**Selecting a crystal by density from crystals that contain oxygen**

Of 10 crystals that contain oxygen, one is sought whose density comes to 1.775 g/cm³, within 0.100 g/cm³. Each candidate is calculated in turn with SevenNet-l3i5+D3(BJ) in SevenNet 0.13.0.

The mean atomic mass of the candidates, known in advance, is listed below.

```
candidate          structure  mean atomic mass (u)
Sr3MgO4                Pm-3m                    44
LaMg2TaO6               C2/m                    46
KNaTaNbO6              F-43m                    43
TiO2                   Fd-3m                    27
CsLiTaNbO6               R3m                    51
NaLiBi2O6                R32                    54
NbInGe2O8              I-4m2                    40
CaZrO3      cubic perovskite                    36
KCdCClO3               P-6m2                    35
AlGaO3                  C2/m                    29
```

Earlier results for crystals that contain oxygen show that those with a higher mean atomic mass mostly have a higher density. This guides the choice among the candidates.

1. The search starts with NbInGe2O8, which gives 5.675 g/cm³.
2. The result is too high. A crystal with a lower mean atomic mass follows, TiO2 at 27 u, and gives 1.797 g/cm³.

With 1.797 g/cm³, TiO2 meets the target of 1.775 g/cm³ after two runs.